# Selecting from crystals of space group Pmm2 by volume per atom

Target: volume per atom of 10.91 Å³ ± 0.60 Å³ among 14 crystals of space group Pmm2. Candidates are calculated one by one with PBEsol in VASP 6.6.1.

Candidates with their known mean atomic mass:

<table>
<tr><th>candidate</th><th>mean atomic mass (u)</th></tr>
<tr><td>Si3GeC4</td><td>26</td></tr>
<tr><td>In3Ag5Bi4</td><td>143</td></tr>
<tr><td>SrCdAsBr</td><td>89</td></tr>
<tr><td>Cd3BiP</td><td>115</td></tr>
<tr><td>Al4NiAg2Ir</td><td>72</td></tr>
<tr><td>Sc2SnPbO6</td><td>51</td></tr>
<tr><td>Hg3SbP</td><td>151</td></tr>
<tr><td>TiTaC2</td><td>63</td></tr>
<tr><td>BaZrHfPbO6</td><td>71</td></tr>
<tr><td>AlGa3Sb2N2</td><td>63</td></tr>
<tr><td>GaIn3AsP3</td><td>73</td></tr>
<tr><td>HfWO5</td><td>63</td></tr>
<tr><td>Lu4PdGe8</td><td>107</td></tr>
<tr><td>Ni2CuSn</td><td>75</td></tr>
</table>

For crystals of space group Pmm2, earlier results link mean atomic mass and volume per atom: where the mean atomic mass is higher, the volume per atom is mostly larger as well. This sets the order of the search.

The first candidate is Hg3SbP. Its volume per atom comes out as 26.87 Å³. The result is too high. Moving to a lower mean atomic mass, AlGa3Sb2N2 at 63 u gives 18.48 Å³. To bring the value down, Si3GeC4 is chosen for its lower mean atomic mass (26 u). Result: 10.72 Å³. The result is close enough to 10.91 Å³, and the search ends with this crystal.